The task is to find, among 14 crystals of three elements, one with a formation energy of -0.713 eV/atom ± 0.070 eV/atom. The candidates are calculated one after another with PBE in the unnamed plane-wave code.

Earlier calculations give the following values of volume per atom for the candidates.

| candidate | structure | volume per atom (Å³) |
|---|---|---|
| ScHf2V | Pmm2 | 20.69 |
| Ni4PtSi3 | R3 | 12.15 |
| Ge2Pb2C | Cm | 24.01 |
| TaAlO4 | Cmc2_1 | 12.25 |
| Ga4Sb3As | Amm2 | 28.41 |
| Li2PdO2 | C2/c | 10.86 |
| TiTaSi4 | C2/m | 14.72 |
| AlIn3P4 | P-43m | 24.89 |
| TiNiGe | Pnma | 14.03 |
| TiMo2N3 | P-6m2 | 9.97 |
| Mn2ZnPd | P4/mmm | 14.67 |
| MgCuO2 | Pmn2_1 | 12.00 |
| Hg3TeS2 | P3m1 | 30.03 |
| Al5In3Au4 | P-42m | 20.64 |

For crystals of three elements, earlier results indicate that a larger volume per atom mostly goes with a higher formation energy. The search uses this relation. For TaAlO4, chosen first, the result is -2.698 eV/atom. This is too low, so a crystal with a larger volume per atom is taken next: Ga4Sb3As, with 28.41 Å³. It gives -0.188 eV/atom. A straight line through the last two results puts the target at a volume per atom of about 25.03 Å³. Of the remaining candidates, AlIn3P4 comes nearest (24.89 Å³) and gives -0.331 eV/atom. The last two points, taken on a straight line, give about 15.49 Å³ as the volume per atom for the target. The nearest remaining crystal is TiTaSi4, at 14.72 Å³, and it yields -0.421 eV/atom. The value is too high. Moving to a smaller volume per atom, we calculate TiNiGe, whose volume per atom is 14.03 Å³, and obtain -0.681 eV/atom. With a result this close to -0.713 eV/atom, this crystal is the one looked for, and the search is complete.